Among 10 lutetium-doped crystals, a crystal with a gap between filled and empty levels of 0.864 eV ± 0.200 eV is sought. Candidates are calculated one by one with PBE in VASP 6.6.1. The change in volume per atom of each candidate, known from earlier calculations, is listed below.

| candidate | crystal structure | defect | change in volume (%) |
|---|---|---|---|
| ZrPtSi | half-Heusler | Lu-doped, cell of 24 atoms | 1.0 |
| LaYAl2O6 | R32 | Lu-doped, cell of 40 atoms | −0.3 |
| ZrSiO4 | I4_1/a | Lu-doped, cell of 24 atoms | 2.2 |
| Y2TaNbO8 | C2 | Lu-doped, cell of 24 atoms | −1.2 |
| ZrTiPb2O6 | P4mm | Lu-doped, cell of 40 atoms | 2.5 |
| YBiO4 | I4_1/amd | Lu-doped, cell of 24 atoms | −0.8 |
| YTaO4 | P2/c | Lu-doped, cell of 24 atoms | −0.8 |
| BaO2 | I4/mmm | Lu-doped, cell of 24 atoms | −1.0 |
| BaCaF4 | R-3m | Lu-doped, cell of 24 atoms | −4.3 |
| SrCu2O2 | I4_1/amd | Lu-doped, cell of 30 atoms | −0.3 |

Trend for lutetium-doped crystals from earlier results: larger change in volume per atom, mostly smaller gap between filled and empty levels. The search follows this trend.

Lu-doped ZrSiO4 is taken first. Result: 0.000 eV. The value is below the target. The next candidate, Lu-doped ZrPtSi, has a smaller change in volume per atom (1.0 %) and gives 0.000 eV. Since the result falls short of the target, the search turns to Lu-doped SrCu2O2, whose change in volume per atom is smaller, at −0.3 %. Its result is 0.000 eV. This is too low, so a crystal with a smaller change in volume per atom is next: Lu-doped Y2TaNbO8, with a change in volume per atom of −1.2 %. It gives 3.655 eV. The result is too high. Lu-doped YBiO4, with a larger change in volume per atom of −0.8 %, follows and gives 0.741 eV. This crystal satisfies the tolerance for the target value 0.864 eV, which ends the search after five runs.